Screening crystals that contain germanium by band gap

Among 16 crystals that contain germanium, we look for one whose band gap is 1.07 eV, to within 0.10 eV. Each candidate is calculated in turn with r2SCAN+D3(BJ)-ATM, using the unnamed plane-wave code.

The table below lists the mean nearest-neighbour distance of each candidate, as known from earlier calculations.

| candidate | structure | mean nearest-neighbour distance (Å) |
|---|---|---|
| Hg2GeSnAs4 | I-4 | 2.517 |
| Zr4GeO10 | Immm | 2.136 |
| SiGeO4 | P2_1/c | 1.780 |
| Zn3Ag3Ge2 | Pmm2 | 2.770 |
| W2MoSi4Ge2 | C2 | 2.564 |
| LaTaGe2O8 | I-4m2 | 1.836 |
| MgAg2GeSe4 | I-4 | 2.464 |
| Si2GeN4 | Imma | 1.819 |
| Ge3Sn3As8 | R-3m | 2.557 |
| Ti2SiGeO8 | I-4m2 | 1.723 |
| Pt4SiGe | Cmmm | 2.487 |
| MgGeN2 | I-42d | 1.919 |
| ZrSi2GeO8 | Pm | 1.831 |
| LaAuGe | P6_3mc | 2.795 |
| WSiGe | I4mm | 2.614 |
| Ge3N4 | Fd-3m | 1.917 |

For crystals that contain germanium, previous results indicate that the mean nearest-neighbour distance and the band gap tend to move in opposite directions, those with a larger mean nearest-neighbour distance mostly having a smaller band gap. We use this to pick candidates.

For Pt4SiGe, the first candidate, the calculation gives a band gap of 0.00 eV. The result lies below the target. We therefore turn to a crystal with a smaller mean nearest-neighbour distance, namely Zr4GeO10 (2.136 Å), and obtain 1.78 eV. Since the value is too high, the next candidate is MgAg2GeSe4, with a larger mean nearest-neighbour distance of 2.464 Å. Its result is 1.02 eV. The result meets the target of 1.07 eV within the tolerance, and this crystal is the one sought.